On the strain along [0001] under uniaxial stress at which NbC (WC type) attains a prescribed transverse strain

We seek the strain along [0001] under uniaxial stress at which NbC (WC type) attains a transverse strain of −0.140 %, within 0.030 %, using BEEF-vdW calculations in VASP 6.6.1. Calculations are, however, available only at -1.6, -0.8, +0.8 and +1.6 %, so the answer must be drawn from these settings alone.

A first calculation at −1.6 % produces 0.348 %.

Because a crystal that is stretched in one direction usually shrinks across it, a value that is too high indicates which side of the range to explore. The next run, at +0.8 %, yields −0.151 %.

This agrees with the target of −0.140 % to within the tolerance, and the search ends after two runs.